## Screening crystals that contain chromium for a target transverse speed of sound

The aim is to find, among 11 crystals that contain chromium, one with a transverse speed of sound of 3.543 km/s, within 0.080 km/s. We calculate the transverse speed of sound for one candidate at a time with PET-OMat-S in UPET 0.3.1.

For each candidate, the mean atomic mass is already available:

| candidate | structure | mean atomic mass (u) |
|---|---|---|
| ZrCr3N4 | Cmmm | 38 |
| NbCr4N5 | Immm | 37 |
| ZrTi2CrC4 | C2/m | 36 |
| Cr5W3 | Cmm2 | 101 |
| NbCrN2 | Imma | 43 |
| CrMoCN | P-6m2 | 43 |
| CrMoO6 | P4/mmm | 30 |
| CrReO4 | P-43m | 50 |
| ZrCr4Mo3N8 | Cm | 44 |
| VCr3N4 | Pmmm | 33 |
| Cr2Cu2C | P4/mmm | 49 |

Among crystals that contain chromium, a higher mean atomic mass has mostly gone with a lower transverse speed of sound in earlier results, and the search uses that as a guide. A first calculation for ZrCr4Mo3N8 gives a transverse speed of sound of 4.804 km/s. The result is above the target, so the next candidate should have a higher mean atomic mass. CrReO4, with 50 u, comes out at 1.825 km/s. A linear estimate from the last two results points to a mean atomic mass of about 47 u. The closest remaining candidate is Cr2Cu2C, at 49 u, and it gives 3.487 km/s. That matches the target of 3.543 km/s, so the search ends here.